The target is a minimum direct gap of 6.2 eV, with a tolerance of 0.2 eV. There are 11 crystals that contain oxygen to choose from. Each minimum direct gap comes from an r2SCAN+D3(BJ) calculation in VASP. The input structures had been relaxed with PBEsol. Each candidate has a known mean atomic mass. These values are listed here.

| candidate | structure | mean atomic mass (u) |
|---|---|---|
| ZnCdO2 | P-4m2 | 52.4 |
| Mg2Zn3O5 | Imm2 | 32.5 |
| SiO2 | Cc | 20.0 |
| Al2O3 | R-3c | 20.4 |
| Bi2SO2 | I4/mmm | 96.4 |
| KMg2BO3F2 | R32 | 20.5 |
| SrCaSn2O6 | Fm-3m | 46.1 |
| ZnAl4CdO8 | Cm | 29.6 |
| RbLiH2O2 | Pm | 21.1 |
| Ag2O | Pn-3m | 77.2 |
| MgZnO2 | C2 | 30.4 |

The choice of candidate relies on earlier results for crystals that contain oxygen. In those results, the minimum direct gap is mostly smaller where the mean atomic mass is higher. The first crystal tried is Bi2SO2, with a minimum direct gap of 1.9 eV. The last result is too low. A lower mean atomic mass should help, so SrCaSn2O6 (46.1 u) is calculated. It gives 2.4 eV. This is too low. So a crystal with a lower mean atomic mass is next: SiO2, with 20.0 u. It gives 6.2 eV. This matches the target of 6.2 eV within the tolerance. The search ends with this crystal.